# Setting the lattice parameter a of PbSe (rock salt) by share of Se replaced by Te

At what share of Se replaced by Te does the lattice parameter a of PbSe (rock salt) come to 6.125 Å, to within 0.020 Å? I looked for it with LDA, run in SIESTA. I can only run it at 0, 25, 50, 75 and 100 %.

At 25 %, the first result is 6.177 Å.

That is too high. One run doesn't show which way to go, so I made a second one at 0 %. It gives 6.088 Å.

The search ends without a match. The results for 0 % and 25 % bracket 6.125 Å, and there is no setting between these two. Still, neither is close enough. I would report 0 %, which gives 6.088 Å and is the closer of the two. A linear estimate puts the crossing at about 10 %.